The density of Ge2SiN4 (I-42d) should come to 4.848 g/cm³, within 0.009 g/cm³. The biaxial strain in the (001) plane that achieves this is sought with PBE in VASP 6.6.1. The available settings are -2, -1, 0, +1 and +2 %, and nothing in between can be run.

At 0 %, the first result is 4.889 g/cm³. Because stretching a crystal usually lowers its density, a value that is too high calls for a move toward +2 %. There the result is 4.799 g/cm³. The last two results, joined by a straight line, point to about +0.9 %. At +1 %, the closest setting, the value is 4.844 g/cm³. This lies within the tolerance. Done in three runs.